**Finding the pressure that gives Ni2CuSn (F-43m) a chosen density**

My aim was to find the pressure for which the density of Ni2CuSn (F-43m) comes to 9.80 g/cm³ with an accuracy of 0.02 g/cm³. I did this with PBEsol in SIESTA. My calculations are limited to the settings 0, 2, 4, 6 and 8 GPa.

My first run, at 0 GPa, gave 9.55 g/cm³. Because pressure raises the density, and my value was too low, I tried 2 GPa next and obtained 9.64 g/cm³. From a linear estimate based on the last two runs, the target should be at about 5.6 GPa. I ran the closest available setting, 6 GPa, and got 9.84 g/cm³. Between 2 GPa and 6 GPa the result passes the target, so I ran 4 GPa next. This gave 9.75 g/cm³. My search ended without a suitable setting. The target of 9.80 g/cm³ falls between the results of 4 GPa and 6 GPa, and since these are neighbours, there is nothing in between to try. The closest result is 9.84 g/cm³, for 6 GPa. Interpolating linearly, I would expect the target at about 5.1 GPa.